The question for SiTe2 (CdI2 type) is at which biaxial strain in the (0001) plane its mean nearest-neighbour distance reaches 2.698 Å, within 0.002 Å. We answer it with r2SCAN+rVV10 calculations in the unnamed code. Only the settings -1.2, 0, +1.2 and +2.4 % are available for runs.

The search begins at 0 %, with a result of 2.714 Å. Our current value was too high. Physics helps here: stretching a crystal usually moves its atoms apart. That fixes the side of the next setting, −1.2 %, and the run there gave 2.699 Å. That meets the target of 2.698 Å within the tolerance, which ends the search after two runs.